For Ti4Al3CoCu8 (P4/mmm), the change in volume per atom depends on pressure. The aim is a value of −2.6 %, within 0.3 %. The calculations are done with PBEsol in the unnamed code. The settings at which a calculation may be performed are restricted to 4, 8, 12 and 16 GPa.

At 8 GPa, the first run yields −4.9 %. The value is too low. With one run, the direction is open. A second run at 4 GPa yields −2.6 %. This is within the tolerance. The search ends here.